For ZnBeTeSe (R3m), the question was at which strain along [0001] under uniaxial stress its minimum direct gap would equal 1.38 eV, to within 0.01 eV. Runs with PBEsol in GPAW were made to answer it. The calculations were restricted to the settings 0, +1, +2 and +3 %, and no other values were accessible.

The first value obtained, at 0 %, was 1.43 eV. Since the first run was at the limit of the range and gave too high a value, every remaining candidate lay on one side of it. The following run used +2 % and returned 1.38 eV. This met the target within the tolerance, which concluded the search.